The task: find, among 13 crystals that contain yttrium, a crystal whose band gap comes within 0.200 eV of 6.043 eV. GPAW 26.7.0 computes one candidate after the other with r2SCAN. Earlier calculations already give the mean nearest-neighbour distance of each candidate, listed below.

| candidate | mean nearest-neighbour distance (Å) |
|---|---|
| YSc2InO6 (R3) | 2.087 |
| Y2Re4SiGeC2 (Amm2) | 2.203 |
| Rb2NaYCl6 (Fm-3m) | 2.850 |
| Y2AsTe2S (P-3m1) | 2.882 |
| YRh (CsCl type) | 2.963 |
| LuYAuOs (F-43m) | 2.985 |
| LuYAl2O6 (R32) | 1.954 |
| YScInN3 (Imm2) | 2.298 |
| Y2WO6 (Cmce) | 2.019 |
| Y2MgO4 (I4/mmm) | 2.029 |
| Y4As2Se3 (P-6m2) | 2.831 |
| YAlN2 (P3m1) | 1.979 |
| LuYMgOs (F-43m) | 3.024 |

For crystals that contain yttrium, earlier results link the two properties in opposite directions: where the mean nearest-neighbour distance is larger, the band gap is mostly smaller. That pattern steers the search.

First up is Y2MgO4, yielding 3.610 eV.

Too low. We turn to LuYAl2O6, whose mean nearest-neighbour distance is smaller at 1.954 Å, and obtain 5.933 eV.

With that, the search finds its crystal and ends.